# Selecting a crystal by mean nearest-neighbour distance from crystals that contain lithium

Which of 13 crystals that contain lithium has a mean nearest-neighbour distance of 2.103 Å, within 0.030 Å? We calculate the mean nearest-neighbour distance for one candidate at a time with SevenNet-0 in SevenNet. The mean atomic mass of each candidate is already known and appears in the table below.

| candidate | mean atomic mass (u) |
|---|---|
| Li8ZrO6 (R-3) | 16.18 |
| Li2NbVO6 (R-3) | 25.37 |
| LiInTe2 (I-42d) | 94.24 |
| LiCuS (P6_3/mmc) | 34.18 |
| Li2AgAuO2 (Fmmm) | 58.45 |
| LiAgH2 (Pmn2_1) | 29.21 |
| CaLi4CdSn2 (R-3m) | 52.21 |
| LiCoO2 (R-3m) | 24.47 |
| LiInO (P4_222) | 45.92 |
| Li2NbBiO6 (C2/m) | 41.18 |
| LiGaSn2O6 (R3) | 41.01 |
| Li5SbO5 (C2/m) | 21.50 |
| LiHg5O3F5 (R3m) | 82.35 |

Earlier results for crystals that contain lithium show that those with a higher mean atomic mass mostly have a larger mean nearest-neighbour distance. This guides the choice of the next candidate.

A calculation on LiAgH2 opens the search and returns 1.825 Å. Too low, so we turn to CaLi4CdSn2, whose mean atomic mass of 52.21 u is higher. It gives 2.839 Å. We next calculate LiCuS, whose mean atomic mass of 34.18 u lies nearest to the estimate of about 35.52 u from a straight line through the last two results. It gives 2.433 Å. Based on the completed runs and the rule that guides the search, the wanted crystal should show mean atomic mass between 29.21 u and 34.18 u. None of the untried candidates lies in that window, so the search closes here. The nearest value belongs to LiAgH2, which gives 1.825 Å.